A volume per atom of 11.15 Å³, within 0.01 Å³, was sought for GeSnO4 (Pmn2_1) by varying the biaxial strain in the (010) plane. All runs were performed with PBE in VASP 6.6.1. Results can be obtained at -1, 0, +1 and +2 %, and at no other settings.

The search was begun at +1 %, where 11.25 Å³ was obtained. The result up to this point was too high. This, together with the fact that stretching a crystal usually gives it more volume, led to 0 % being calculated next, and 11.16 Å³ was obtained. The value agrees with the target of 11.15 Å³ within the tolerance, and the search was therefore stopped after two runs.